The question addressed is at which strain along [0001] under uniaxial stress the effective hole mass of Zn3GaInO6 (R3m) comes to 0.89 mₑ, within 0.01 mₑ. It is answered with PBE calculations in Quantum ESPRESSO. No settings other than -3, -1.5, 0, +1.5 and +3 % can be used for runs.

A first run is made at 0 % and gives 0.92 mₑ. The value lies above the target. To establish the direction, a further run is made at -3 %, which gives 0.99 mₑ. From a straight line through the two most recent results, the target is expected near +1.3 %. At +1.5 %, the closest available setting, 0.91 mₑ is obtained. By linear estimate, the target should be reached at about +2.6 %. The next run is therefore made at +3 %, which gives 0.89 mₑ. The target of 0.89 mₑ is thereby met within the tolerance. No further runs are needed.